This work finds, by r2SCAN calculations with the unnamed plane-wave code, the biaxial strain in the (0001) plane for which the strain normal to the plane of In6As5P (P3m1) equals 1.136 % to within 0.100 %. Within this study, simulations are restricted to -2.4, -1.2, +1.2 and +2.4 %.

Starting from -1.2 %, the result is 0.711 %.
Because a crystal that is stretched in a plane usually gets thinner across it, a result that is too low points to -2.4 % as the next setting. This run gives 1.447 %.
Although the target of 1.136 % falls between the results for -2.4 % and -1.2 %, neither neighbouring setting is within the tolerance. The nearest result, 1.447 %, comes from -2.4 %. Interpolating linearly gives an estimate of about -1.9 %.